Setting the strain along [111] under uniaxial stress to hit a target mean nearest-neighbour distance for Sn (diamond)

The question was which strain along [111] under uniaxial stress brings the mean nearest-neighbour distance of Sn (diamond) to 2.830 Å, give or take 0.002 Å. I answered it with r2SCAN runs in the unnamed code. We can only run it at -2, -1, 0, +1 and +2 %.

First I tried 0 %. The result was 2.843 Å.

The value is too high. From physics, stretching a crystal usually moves its atoms apart. So the next run uses −2 %. The result is 2.819 Å.

Drawing a straight line through the last two points gives about −1.1 %. The closest I could run was −1 %, which gave 2.830 Å.

This lies within the tolerance of the target. The search took three runs.